The question addressed here is at which share of Cu replaced by Al the Debye temperature of Cu (fcc) equals 474.85 K to within 5.00 K. Calculations with PBEsol in VASP 6.6.1 are used to answer it. The available runs are restricted to the settings 0, 25, 75 and 100 %.

A first calculation at 75 % gives 426.42 K.

As the value is too low and its dependence on the setting is not yet known, the next run is placed at 100 %. It gives 472.79 K.

This meets the target within the tolerance, and the search is concluded.